### Locating the pressure at which MoSi2 (I4/mmm) reaches a target lattice parameter a

Using LDA in ABINIT, we look for the pressure at which the lattice parameter a of MoSi2 (I4/mmm) equals 3.15 Å to within 0.01 Å. The choice is limited to 0, 5, 10 and 15 GPa. Runs at other settings are not possible.

The search begins at 0 GPa, with a result of 3.17 Å.

The result so far is too high, and pressure usually shortens the lattice parameters. On that basis the search continues with 10 GPa, which returns 3.13 Å.

Drawing a straight line through the last two results, we expect the target at about 5.0 GPa. The nearest setting we can use is 5 GPa, and it gives 3.15 Å.

That is close enough to the target of 3.15 Å, and the search stops after three runs.